The density of Ti3GeC2 (P6_3/mmc) as a function of pressure

We determine the pressure at which the density of Ti3GeC2 (P6_3/mmc) reaches 5.46 g/cm³, within 0.01 g/cm³, using r2SCAN calculations in the unnamed code. Calculations are available only at 0, 1.5, 3 and 4.5 GPa.

Starting at 0 GPa, we obtain 5.42 g/cm³. It is known that pressure raises the density. As the result was too low, the search moved to 3 GPa and obtained 5.50 g/cm³. From the last two runs, a linear estimate puts the target at about 1.5 GPa. The closest available setting is 1.5 GPa, which gives 5.46 g/cm³. The result meets the target of 5.46 g/cm³ within the tolerance, ending the search after three runs.